We determine, with PET-OMAD-S+D3(BJ) in UPET, the strain along [010] under uniaxial stress at which YSc4InN6 (Cm) attains a density of 5.581 g/cm³ to within 0.010 g/cm³. The accessible settings are restricted to -4.5, -3, -1.5 and 0 %.

We begin at 0 % and obtain 5.562 g/cm³.

The value is too low. Since stretching a crystal usually lowers its density, the next setting is -3 %, which gives 5.658 g/cm³.

Bracketed by -3 % and 0 %, the target calls for a run at -1.5 %, which yields 5.610 g/cm³.

The neighbouring settings -1.5 % and 0 % bracket the target of 5.581 g/cm³, but neither result is within tolerance. The closest is 0 %, with 5.562 g/cm³. Linear interpolation between the two reaches the target at about -0.6 %.